## Matching a target shear modulus within crystals of space group C2/m

Target: a shear modulus of 149.5 GPa, within 6.0 GPa. Candidates: 13 crystals of space group C2/m. I calculate them one by one with PET-MAD-S 1.6, in UPET.

Each candidate's volume per atom, taken from earlier calculations, is shown below.

```
candidate   volume per atom (Å³)
Pb5SeS4                    27.30
Y2Sc3AlN6                  11.96
ZnPtSe2                    20.58
ZrHf5C6                    12.61
Mg2TaN3                    10.40
Hf2SiGeO8                  10.50
V2Cd2O7                    14.05
Sc2Al3InN6                 10.18
Ta3NbC4                    11.15
W3Mo4                      15.89
VWGe4                      14.70
NbWSi4                     13.90
YSc2GaN4                   11.79
```

Among crystals of space group C2/m, a larger volume per atom has mostly gone with a lower shear modulus in earlier results. This guides my choice.

First candidate: Hf2SiGeO8. Result: 136.2 GPa. Too low a result was obtained, and the next candidate, Sc2Al3InN6, was picked for its smaller volume per atom of 10.18 Å³. Its result is 165.8 GPa. That is above the target. Next is Mg2TaN3, with a larger volume per atom of 10.40 Å³. Result: 146.3 GPa. So this is the one, and I stop here.